Which of 13 crystals of four elements has a density of 7.669 g/cm³, within 0.200 g/cm³? The density is calculated with PET-OMat-S in UPET 0.3.1 for one candidate at a time. For all candidates, the mean atomic mass is known beforehand. It is listed below.

| candidate | mean atomic mass (u) |
|---|---|
| Ti2W2Si3Ge (Pmm2) | 78 |
| AlGaIn2As4 (P3m1) | 78 |
| LiNbTeO6 (R3) | 36 |
| Ni2PdPtSi2 (P3m1) | 79 |
| MgZnCd2S4 (Cm) | 55 |
| AlGaTeS2 (Imm2) | 58 |
| TiTa2NbB4 (P2/m) | 68 |
| Hf2TiNiSi4 (Pm) | 72 |
| Ni2Pt4SiGe2 (Amm2) | 119 |
| ZrHf2TaSi4 (Pmm2) | 93 |
| Li12Sc4SO11 (Amm2) | 17 |
| Li2Co3NiO8 (R3m) | 27 |
| CrMoCN (R3m) | 43 |

Earlier results for crystals of four elements show that those with a higher mean atomic mass mostly have a higher density. This relation guides the choice among the candidates.

Ni2Pt4SiGe2 is taken first, with a result of 13.623 g/cm³. The result is too high. The next candidate therefore has a lower mean atomic mass: Hf2TiNiSi4, at 72 u, which gives 7.591 g/cm³. This crystal is therefore the one sought, and the search ends.